Which of 11 crystals of space group P6/mmm has a mean nearest-neighbour distance of 2.406 Å, within 0.040 Å? The mean nearest-neighbour distance is calculated with PBEsol in VASP, one candidate at a time. For every candidate the mean atomic mass is known in advance. It is given in the table below.

```
candidate  mean atomic mass (u)
Sc3HfB8                      33
LuRe6Sn6                    154
BaGa5                        81
HfTa3B8                      67
KYAg10                      101
BaAu2                       177
AlFe2                        46
LaZn3Pb2                    125
SrGa2Pt3                    135
KYAu10                      175
HfNb3B8                      45
```

Earlier results for crystals of space group P6/mmm show that those with a higher mean atomic mass mostly have a larger mean nearest-neighbour distance. This guides the choice of the next candidate.

First calculated: BaAu2, giving 2.999 Å.

The result is too high. We move to a crystal with a lower mean atomic mass, BaGa5 (81 u), which gives 2.828 Å.

Since the value lies above the target, we take Sc3HfB8, whose mean atomic mass is lower at 33 u. Its result is 2.038 Å.

A straight line through the last two results puts the target at a mean atomic mass of about 55 u. Of the crystals left, AlFe2 comes nearest, at 46 u, and gives 2.386 Å.

Since this lies within the tolerance, the search ends with this crystal.